### Tuning the strain normal to the plane of FeNi3Pt2 (P4/mmm) by biaxial strain in the (001) plane

The question here is which biaxial strain in the (001) plane gives FeNi3Pt2 (P4/mmm) a strain normal to the plane of -1.2 %, within 0.3 %, and we settled it with PBEsol calculations in VASP. The available runs are restricted to -2, -1, +1 and +2 %, and intermediate settings were not computed.

We started at -1 %, which gives 1.3 %.

The value so far is too high, and since a crystal that is stretched in a plane usually gets thinner across it, the next run moved to +1 %, which gave -1.4 %.

That is close enough to the target, -1.2 %, and the search stops here after two runs.